Using VASP with r2SCAN, we search for the thickness of a film with (110) faces at which the ionisation energy of BeSnAs2 (I-42d) equals 5.123 eV within 0.006 eV. The runs are restricted to 4, 7.9, 11.9 and 15.8 Å, and no other settings can be used.

At 7.9 Å, the first calculation gives 5.195 eV. That value is too high, but a single run does not show in which direction to move. A second run at 11.9 Å gives 5.136 eV.

The last step went in the right direction but not far enough, so the next run is at 15.8 Å. It gives 5.121 eV. As this falls within the tolerance, we stop the search, having made three runs in total.